This search looks for the biaxial strain in the (001) plane at which the volume per atom of AlTlNi6N2 (P4/mmm) equals 11.460 Å³ within 0.010 Å³. Each run is a MACE-MPA-0 calculation in MACE. The workflow only runs at a fixed set of settings, so I can choose among 0, +0.75, +1.5 and +2.25 % and no other values.

The run at +1.5 % comes first and gives 11.552 Å³. So far the result has been too high. Stretching a crystal usually gives it more volume, which is why I chose +0.75 % for the next run. The result was 11.467 Å³. The value is within the tolerance, which completes the search in two runs.